For 10 crystals of three elements, the minimum direct gap is computed one by one with G0W0@r2SCAN using VASP 6.6.1, until a value of 1.371 eV within 0.080 eV is found. The crystal structures were relaxed beforehand with r2SCAN.

Known values of the mean atomic mass are given for all candidates in the following table.

```
candidate         structure  mean atomic mass (u)
Li2HfF6               P-31m                  34.0
NbGaPt         half-Heusler                 119.2
Ga4AsP3                 R3m                  55.8
PbZrO3     cubic perovskite                  69.3
Ga2AsP                   Cm                  61.3
HfPbO3     cubic perovskite                  86.7
Hf2GeN4               P-3m1                  69.4
TiInAu         half-Heusler                 119.9
BaPtS3             P6_3/mmc                  85.7
IrSbSe                P2_13                 131.0
```

Among crystals of three elements, those with a higher mean atomic mass have mostly been found to have a smaller minimum direct gap. The choice is guided accordingly.

A first calculation is made for Li2HfF6, giving 12.259 eV.

The value exceeds the target. Next, TiInAu is chosen for its higher mean atomic mass (119.9 u), and 1.355 eV is obtained.

The target, 1.371 eV, is met by this crystal, which is therefore the one sought.